At which thickness of a film with (10-10) faces does AlN (wurtzite) reach a mean nearest-neighbour distance of 1.8483 Å, within 0.0010 Å? This is answered with MACE-MPA-0+D3(BJ) calculations in MACE. Only the settings 8.1, 10.8, 13.5 and 16.2 Å are available for calculation.

The search starts at 8.1 Å, which gives 1.8335 Å. A value that is too low at the end of the range leaves only one direction open. This was the case for the first run. The next run used 13.5 Å. The calculation gave 1.8565 Å.

The results at 8.1 Å and 13.5 Å bracket the target. A run at 10.8 Å, between them, gives 1.8481 Å. This run at 10.8 Å gives 1.8481 Å, which meets the target of 1.8483 Å. The search took three runs.